### The mean nearest-neighbour distance of crystals of three elements: looking for a match

Which of 12 crystals of three elements has a mean nearest-neighbour distance of 2.3951 Å, within 0.0200 Å? The mean nearest-neighbour distance is calculated with PBEsol in VASP, one candidate at a time.

The candidates are listed below together with their mean atomic mass, which is known beforehand.

| candidate | mean atomic mass (u) |
|---|---|
| GaAlP2 (Cm) | 39.66 |
| Sc3InN (Pm-3m) | 52.74 |
| TiAlRu2 (P4/mmm) | 69.25 |
| LaZn2Pt3 (Cmmm) | 142.48 |
| InNi2Cu (P4/mmm) | 73.94 |
| Si5GeP8 (Cc) | 32.92 |
| BaSnS2 (R-3m) | 80.04 |
| MnCrGa (I4mm) | 58.89 |
| ScHfMn4 (F-43m) | 73.87 |
| Sc2ZnSe4 (spinel) | 67.31 |
| In2BSb3 (P-3m1) | 100.95 |
| MnNi6Pt (Pmm2) | 75.27 |

Earlier results for crystals of three elements show that those with a higher mean atomic mass mostly also have a larger mean nearest-neighbour distance, and this guides the choice among the candidates.

For BaSnS2, the first crystal examined, the result is 3.0059 Å. With the value above the target, Si5GeP8 is chosen for its lower mean atomic mass of 32.92 u. Its result is 2.2492 Å. Linear estimation gives a mean atomic mass of about 42.01 u for the target. Among the candidates left, GaAlP2 lies nearest at 39.66 u, and its result is 2.3594 Å. The target should lie near a mean atomic mass of 41.84 u, by a straight line through the last two results. Sc3InN has 52.74 u, the nearest value left. The calculation gives 2.3930 Å. This crystal is therefore the one sought, and the search ends here.